The task is to find the biaxial strain in the (0001) plane that brings the mean nearest-neighbour distance of HfMoCN (P3m1) to 2.190 Å, within 0.002 Å. Each run is a calculation with PET-OMat-S in UPET 0.3.1. Calculations are available only at the following settings: -3, -2, -1 and 0 %.

At -1 %, the starting point, the value is 2.199 Å.

The current value is too high. We recall that stretching a crystal usually moves its atoms apart. This points to -2 % as the next setting, and the calculation gives 2.189 Å. The target of 2.190 Å is thus met. The search required two runs.